# The in-plane stress of Si4GeSnO12 (C2) as a function of biaxial strain in the (001) plane

To establish the biaxial strain in the (001) plane that gives Si4GeSnO12 (C2) an in-plane stress of −1.586 GPa, within 0.200 GPa, a series of rigid-ion Morse calculations is run in LAMMPS. Calculations are available only at -2, -1, +1 and +2 %.

At +1 %, the starting point, the calculation gives 0.749 GPa. The value obtained so far is too high. Since more stretching needs more tensile stress, the next setting is −2 %, which gives −1.598 GPa. The value is thus close enough to the target of −1.586 GPa, and the search concludes. By interpolation between the runs, the exact target of −1.586 GPa would correspond to about −1.98 %.